Identifying, among crystals that contain scandium, a crystal with a specified longitudinal speed of sound

To find a crystal with a longitudinal speed of sound of 5.858 km/s, within 0.100 km/s, among 11 crystals that contain scandium, the candidates are calculated successively with r2SCAN in VASP 6.6.1. For each candidate, the volume per atom has been determined in earlier calculations. These values are collected below.

| candidate | volume per atom (Å³) |
|---|---|
| Sc7Ti (P-6m2) | 23.8 |
| YScN2 (P4/mmm) | 13.2 |
| Mg2ScCuS4 (I-42m) | 21.8 |
| Sc3PbC (Pm-3m) | 18.9 |
| ScNi3 (Cu3Au type) | 12.4 |
| ScMn3S4 (Pm-3m) | 17.6 |
| Sc3InN4 (C2/m) | 11.8 |
| ScCdPS (R3m) | 25.7 |
| ScAl3 (Cu3Au type) | 17.1 |
| Sc3AlN4 (P4/mmm) | 10.8 |
| YSc2N3 (I4/mmm) | 12.6 |

For crystals that contain scandium, earlier results suggest that a larger volume per atom usually accompanies a lower longitudinal speed of sound, and the candidates are chosen with this in mind. The first calculation, for ScCdPS, gives a longitudinal speed of sound of 4.793 km/s. Since the value falls short of the target, the next candidate should have a smaller volume per atom. The choice falls on Mg2ScCuS4 (21.8 Å³), which gives 5.796 km/s. Mg2ScCuS4 meets the target with 5.796 km/s.